# Search for the biaxial strain in the (111) plane that gives C (diamond) the wanted in-plane stress

At which biaxial strain in the (111) plane does the in-plane stress of C (diamond) reach 20.288 GPa, within 2.000 GPa? This was determined with MEAM calculations in LAMMPS 22 Jul 2025. At -2.4, -1.2, +1.2 and +2.4 %, and at no other setting, runs could be performed.

Starting at −2.4 %, the calculation yields −31.266 GPa. It is known that more stretching needs more tensile stress. With the current value too low, +1.2 % is chosen next and yields 13.054 GPa. Since the previous step helped but fell short, +2.4 % is tried next and gives 24.524 GPa. No available setting meets the target. Between the neighbouring settings +1.2 % and +2.4 % the results bracket 20.288 GPa, but both lie outside the tolerance. Linear interpolation gives about +2.0 % for the target, and the closest result is that of +2.4 %, at 24.524 GPa.